At which pressure does the change in volume per atom of MgO (wurtzite) reach -7.496 %, within 0.100 %? Calculations with PET-OMAD-S in UPET 0.3.1 answer this. Runs are available only at 1.5, 3, 4.5 and 6 GPa.

The search starts at 4.5 GPa, which gives -9.473 %.
The value is below the target. To find the direction, a second run is made at 1.5 GPa, giving -7.520 %.
This lies within the tolerance of the target, so the search ends.